Target: a formation energy of -1.0129 eV/atom, within 0.0800 eV/atom. Candidates: 10 crystals that contain magnesium. I calculate them one by one with PBEsol, in the unnamed plane-wave code.

I start from the volumes per atom calculated earlier for each candidate.

```
candidate         structure  volume per atom (Å³)
Mg5Zn3Se8               R3m                 19.52
LaMg2NbO6             Fm-3m                 15.22
MgCuBi         half-Heusler                 21.19
MgZn2Te3             P6_3mc                 29.66
MgCdSe2                  Cm                 27.10
Mg2TiO4               P-3m1                 11.32
MgWN2              P6_3/mmc                  9.62
Mg3ZnCd2Se3S3          P31m                 24.32
MgZn3In6Cd6              P1                 21.61
Mg2ZnCdO4              P4mm                 10.55
```

For crystals that contain magnesium, I know from earlier results that the formation energy is mostly higher when the volume per atom is larger. I pick candidates accordingly.

I start with MgZn2Te3. Its formation energy comes out at -0.5190 eV/atom.

That is above the target. Next is MgCdSe2, with a smaller volume per atom of 27.10 Å³. Result: -0.8893 eV/atom.

The last two results, joined by a straight line, point to a volume per atom of about 26.25 Å³. I pick Mg3ZnCd2Se3S3, at 24.32 Å³, and get -0.9925 eV/atom.

So this is the one, and I stop here.